# Searching crystals of space group Pmm2 for a target maximum zone-centre phonon frequency without LO shift

Here we go through 14 crystals of space group Pmm2, calculating the maximum zone-centre phonon frequency without LO shift of one at a time with PET-OMAD-S in UPET, until one reaches 730.7 cm⁻¹ within 20.0 cm⁻¹. Earlier calculations give the mean nearest-neighbour distance for every candidate, as listed here.

\begin{tabular}{lr}
\hline
candidate & mean nearest-neighbour distance (Å) \\
\hline
MgZn5Te6 & 2.6416 \\
Na2Mg2SeC & 2.4527 \\
Zn3Ag3Sn2 & 2.7464 \\
Ag6SiSb & 2.8333 \\
B4SbAs2P & 2.0301 \\
Ti2Al5W & 2.6894 \\
NbWSiGe & 2.5469 \\
Ga3InSb4 & 2.6672 \\
Mg6GaSb & 3.0399 \\
Sc5Nb & 2.8991 \\
SrCaAsI & 2.9129 \\
TaVN2 & 2.1222 \\
CuIrMo2 & 2.6745 \\
HgSnTeS & 2.7091 \\
\hline
\end{tabular}

Among crystals of space group Pmm2, a larger mean nearest-neighbour distance has in earlier results mostly gone with a lower maximum zone-centre phonon frequency without LO shift, and we use this to pick the next candidate.

1. For Ti2Al5W, the first candidate, the maximum zone-centre phonon frequency without LO shift is 369.1 cm⁻¹.
2. This is too low, so we go to a crystal with a smaller mean nearest-neighbour distance: TaVN2, whose mean nearest-neighbour distance is 2.1222 Å. It gives 625.9 cm⁻¹.
3. Too low, so we pick a smaller mean nearest-neighbour distance. For B4SbAs2P, with 2.0301 Å, we get 743.0 cm⁻¹.

This crystal is the one we were looking for.